Searching crystals that contain molybdenum for a target maximum zone-centre phonon frequency without LO shift

Which of these 12 crystals that contain molybdenum has a maximum zone-centre phonon frequency without LO shift of 272 cm⁻¹, within 20 cm⁻¹? We calculate the maximum zone-centre phonon frequency without LO shift one candidate at a time with PET-OMat-S in UPET. Earlier calculations already give the mean nearest-neighbour distance of each candidate, listed below.

| candidate | structure | mean nearest-neighbour distance (Å) |
|---|---|---|
| Ni2CuMo | Heusler | 2.5166 |
| MoP2 | Cmc2_1 | 2.2842 |
| TaW2Mo | Cmm2 | 2.7443 |
| K2OsMoO6 | P4/mmm | 2.1171 |
| ZrMoS4 | Cmmm | 2.4379 |
| Ga4Mo | Immm | 2.4817 |
| MoB2 | P6/mmm | 1.9695 |
| Ta3MoC4 | Pm-3m | 2.2258 |
| Ti3Mo2N5 | Immm | 2.1041 |
| TaMoCN | Pmm2 | 2.2127 |
| Co2NiMo2 | I4/mmm | 2.5277 |
| TaMo | Cmmm | 2.7659 |

Earlier results for crystals that contain molybdenum show that those with a larger mean nearest-neighbour distance mostly have a lower maximum zone-centre phonon frequency without LO shift. We use this to guide the choice. Our first calculation, for TaMoCN, gives 675 cm⁻¹. To bring the value down to the target, we chose a crystal with a larger mean nearest-neighbour distance, namely TaW2Mo at 2.7443 Å. The result is 226 cm⁻¹. That is too low, so we moved to a crystal with a smaller mean nearest-neighbour distance: Co2NiMo2, at 2.5277 Å. It gives 265 cm⁻¹. So this is the crystal we were looking for, and the search ends after three runs.